At which biaxial strain in the (001) plane does the maximum atomic spin moment of ThCr2Si2 (I4/mmm) come to 2.21 μB, within 0.01 μB? I settle this with PBEsol calculations in the unnamed code. My calculations are restricted to the settings 0, +1, +2 and +3 %, so I cannot evaluate any value in between.

The first run, at 0 %, gives 1.99 μB.

The first run, at the extreme end of the available settings, gave a result that was too low, so only the settings on one side of it remain. I continue with +1 %, which gives 2.09 μB.

From a straight line through the last two results, I expect the target near +2.2 %. At +2 %, the nearest setting I can use, the result is 2.15 μB.

A straight line through the last two runs reaches the target at about +3.0 %. The nearest available setting is +3 %, which gives 2.21 μB.

The result lies within the tolerance. I end the search after four runs.